It was to be determined at which share of Ge replaced by Si the formation energy of HfRhGe (P-62m) comes to -0.923 eV/atom within 0.008 eV/atom. Calculations were performed with GPAW 26.7.0 at the r2SCAN level. Runs are available at 0, 33.3, 66.7 and 100 % only.

Initially, 33.3 % was used, and -0.981 eV/atom was obtained.

The first value lies below the target. To establish which way to proceed, a second run was carried out at 0 %. The result was -0.927 eV/atom. This lies within the tolerance, and the search is ended.